**A crystal with a set minimum direct gap, sought among crystals of space group R3m**

Which of 11 crystals of space group R3m has a minimum direct gap of 0.63 eV, within 0.05 eV? Candidates are calculated one after another with PW91, run in SIESTA. Earlier calculations give the following values of formation energy for the candidates.

| candidate | formation energy (eV/atom) |
|---|---|
| MgCd4SeS4 | -0.8474 |
| Cd4HgS5 | -0.6290 |
| ScAgPt3O8 | -1.0620 |
| Cd4HgSe5 | -0.5718 |
| MgZn4S5 | -0.9689 |
| Mg2Zn2GeO5 | -1.7768 |
| Cd4HgTe5 | -0.3709 |
| InAgPt3O8 | -0.6801 |
| Zn4HgS5 | -0.7172 |
| Ga3In2N5 | -0.3344 |
| CdZnS2 | -0.7485 |

Previous results for crystals of space group R3m indicate that a higher formation energy mostly comes with a smaller minimum direct gap. Candidates were chosen with this in mind.

A first calculation, for Cd4HgTe5, gives 0.27 eV. Since the last value falls short of the target, a candidate with a lower formation energy is chosen. Cd4HgSe5 (-0.5718 eV/atom) gives 0.15 eV. The result for Cd4HgSe5 moved away from the target, against the rule of thumb. So the formation energy is not all that counts. The search continues. To bring the result up, MgCd4SeS4 is calculated next, with a lower formation energy of -0.8474 eV/atom. It gives 0.95 eV. The last two results, joined by a straight line, point to a formation energy of about -0.7372 eV/atom. Nearest among those left is CdZnS2 (-0.7485 eV/atom), which gives 1.37 eV. Against the rule of thumb, CdZnS2 moved the result away from the target. Clearly the formation energy is not the only factor, and the search goes on. Since the last value exceeds the target, a candidate with a higher formation energy is chosen. Cd4HgS5 (-0.6290 eV/atom) gives 0.66 eV. This crystal meets the target. The search was completed in five runs.